This entry records a search over share of La replaced by Y for La2O3 (P-3m1). The target is a maximum zone-centre vibration frequency of 529.2 cm⁻¹, within 3.0 cm⁻¹, and each run is a PBEsol calculation in the unnamed code. The available runs cover 0, 25, 50, 75 and 100 % and nothing in between.

The first run, at 25 %, gives 540.7 cm⁻¹. The value is too high. With a single run I cannot tell the direction, so I make a second run at 50 %, which gives 555.5 cm⁻¹. A straight line through the last two runs reaches the target at about 6 %. The nearest setting available is 0 %, which gives 527.2 cm⁻¹. This lies close enough to the target of 529.2 cm⁻¹, and I stopped after three runs.